Strain along [001] under uniaxial stress and the transverse strain of ZrMoSi4 (P2)

The target was a transverse strain of 0.53 %, within 0.05 %, for ZrMoSi4 (P2), to be reached by choosing the strain along [001] under uniaxial stress. The calculations were done with SevenNet-l3i5 in SevenNet. The calculations could be set up only at the following settings: -1.6, -0.8, +0.8 and +1.6 %.

At +1.6 %, the first result was -0.45 %. At this point the result was too low. It is known that a crystal that is stretched in one direction usually shrinks across it, so the search moved to +0.8 %. This gave -0.23 %. A straight line through the last two runs reached the target at about -1.96 %. The nearest available setting was -1.6 %, which gave 0.51 %. This met the target within the tolerance. In all, three runs were made.

The following table records every run described above, in order of execution.

| strain (%) | transverse strain (%) |
|---|---|
| 1.6 | -0.45 |
| 0.8 | -0.23 |
| -1.6 | 0.51 |